Using PBE in CP2K, we vary the pressure for In3Ni2 (P-3m1) until its mean nearest-neighbour distance comes to 2.6368 Å, within 0.0050 Å. We can run the calculations at 0, 4, 8 and 16 GPa, and at no other settings.

We start at 0 GPa and obtain 2.6642 Å.

Our value is too high. It is known that pressure usually brings the atoms closer together. Following that, we try 4 GPa and obtain 2.6395 Å. That is close enough to the target of 2.6368 Å, and the search stops.